### Selecting from crystals that contain indium by maximum zone-centre phonon frequency without LO shift

CHGNet 0.3.0 calculations in the chgnet package, one candidate at a time, are used to find which of 14 crystals that contain indium has a maximum zone-centre phonon frequency without LO shift of 126 cm⁻¹ to within 30 cm⁻¹. The candidates and their mean nearest-neighbour distances, as found in earlier calculations, are as follows.

```
candidate  structure  mean nearest-neighbour distance (Å)
In2MoO6     P4_2/mnm                                 1.99
In6MoO12         R-3                                 2.05
In2PN           P3m1                                 2.29
VInO3            R3c                                 2.06
InNi2SbO6         R3                                 2.04
InHg         WC type                                 3.20
GaInSb2        P-4m2                                 2.75
NbIn2SbO8         P2                                 2.00
InAg2SbO5       P4mm                                 2.15
InCd         WC type                                 3.27
MnIn2FeO6      P-6m2                                 2.03
TaInAg2O5       P4mm                                 2.11
InN             Pa-3                                 2.15
MgGaInO4         R3m                                 2.01
```

For crystals that contain indium, earlier results link mean nearest-neighbour distance and maximum zone-centre phonon frequency without LO shift: where the mean nearest-neighbour distance is larger, the maximum zone-centre phonon frequency without LO shift is mostly lower. This sets the order of the search.

Starting with MnIn2FeO6: 521 cm⁻¹. To bring the value down, GaInSb2 is chosen for its larger mean nearest-neighbour distance (2.75 Å). Result: 136 cm⁻¹. This crystal matches the target within the tolerance, which ends the search after two runs.